Among 13 crystals of two elements, we seek one with a quasiparticle mass enhancement of 1.285 within 0.030. The quasiparticle mass enhancement is calculated for one candidate at a time with PBEsol+DMFT in w2dynamics 1.1.5 on the bands of Quantum ESPRESSO 7.5. Structural relaxation preceded the present calculations and was carried out with r2SCAN. The calculations assume a paramagnet at 600 K.

The maximum lasting d-shell moment of each candidate, known from earlier calculations, is listed below.

| candidate | structure | max. lasting moment of a d shell (μB) |
|---|---|---|
| AlPd4 | I4/m | 0.01 |
| CuS | zinc blende | 0.03 |
| Ni3Si | Cu3Au type | 0.07 |
| NbB2 | I4_1/amd | 0.07 |
| Ni7W | Fm-3m | 0.47 |
| Nb2C | Pnnm | 0.00 |
| NbNi | Pmma | 0.15 |
| CoNi3 | I4/mmm | 1.38 |
| VC | rock salt | 0.11 |
| Mo2P3 | P-6m2 | 0.05 |
| IrRu | C2/m | 0.11 |
| CoPb2 | I4/mcm | 0.46 |
| Al3Co2 | P-3m1 | 0.19 |

Earlier results for crystals of two elements show that those with a larger maximum lasting d-shell moment mostly also have a larger quasiparticle mass enhancement. This tendency guides the choice of candidates.

For the first candidate, IrRu, the calculation yields 1.107.

The value lies below the target. The next candidate, Al3Co2, has a larger maximum lasting d-shell moment of 0.19 μB and gives 1.336.

This result is too high, so a crystal with a smaller maximum lasting d-shell moment is chosen next: NbNi, with a maximum lasting d-shell moment of 0.15 μB. It gives 1.280.

Accordingly, this is the crystal in question, and the search ends here.